Finding the pressure that gives SrSn2PbO6 (P-6m2) the wanted volume per atom

We look for the pressure at which SrSn2PbO6 (P-6m2) has a volume per atom of 14.67 Å³, within 0.05 Å³, and run r2SCAN calculations in VASP to find it. The workflow accepts only 0, 1.5, 3 and 6 GPa as settings, so the answer has to come from this list.

Our first run uses 0 GPa and returns 15.21 Å³. With the value too high, we turn to 1.5 GPa, because pressure lowers the volume per atom. This run gives 14.94 Å³. The linear estimate from the last two runs points to about 3.0 GPa, so we run the nearest setting, 3 GPa, and get 14.69 Å³. That is within the tolerance, so no further runs are needed.